For MgZn3CdO5 (R3m), the biaxial strain in the (10-10) plane is sought at which the strain normal to the plane equals 2.375 % within a tolerance of 0.300 %. The calculations use PBE in VASP 6.6.1. At settings other than -3, -1.5, +1.5 and +3 %, no runs could be done.

The calculation at -1.5 % serves as a starting point and gives 1.641 %. The current result is too low, and a crystal that is stretched in a plane usually gets thinner across it. This fixes the side on which the next setting is chosen. At -3 % the calculation gives 3.328 %. The settings -3 % and -1.5 % are adjacent, and the target of 2.375 % lies between their results, but neither result falls within the tolerance. The closer of the two is -1.5 %, with 1.641 %. Linear interpolation between them reaches the target at about -2.2 %.